Search over biaxial strain in the (0001) plane for a target minimum direct gap in K2PtC2 (P-3m1)

The aim is to find the biaxial strain in the (0001) plane that brings the minimum direct gap of K2PtC2 (P-3m1) to 1.014 eV, within 0.007 eV. We answer this with PBE in GPAW 26.7.0. The available settings are limited to -2, -1, 0, +1 and +2 %.

The first run, at 0 %, gives 1.001 eV. The result lies below the target, so we probe −1 % to see which way the value moves. This run gives 1.034 eV. None of the available settings gives a result within the tolerance. The results for the neighbours −1 % and 0 % enclose the target of 1.014 eV, and 0 % lies nearest with 1.001 eV. Interpolating linearly between them gives roughly −0.4 % for the target.